The aim is the pressure at which the mean nearest-neighbour distance of LiNbO2 (P6_3/mmc) comes to 2.09 Å, within 0.01 Å. The runs use PBEsol in VASP 6.6.1. Calculations are available only at 0, 4, 8 and 16 GPa.

Starting at 16 GPa, the value is 2.04 Å. The current value is too low, and pressure usually brings the atoms closer together. This points to 8 GPa as the next setting. It gives 2.07 Å.

A straight line through the last two runs reaches the target at about 2.7 GPa. The nearest available setting, 4 GPa, gives 2.09 Å. This matches the target within the tolerance. The search ends here, after three runs.